This search varies the biaxial strain in the (001) plane for Y3AlO6 (Cm). The target mean nearest-neighbour distance is 2.0212 Å, within 0.0009 Å. Each run is a calculation with PBEsol in VASP. The available settings are -2.4, -1.2, 0, +1.2 and +2.4 %. No other setting can be run.

Run 1 is at 0 %. It gives 2.0099 Å.

Result so far: too low. From physics, stretching a crystal usually moves its atoms apart. The search therefore continues with +2.4 %, which gives 2.0206 Å.

This matches 2.0212 Å within the tolerance. The search stops after two runs.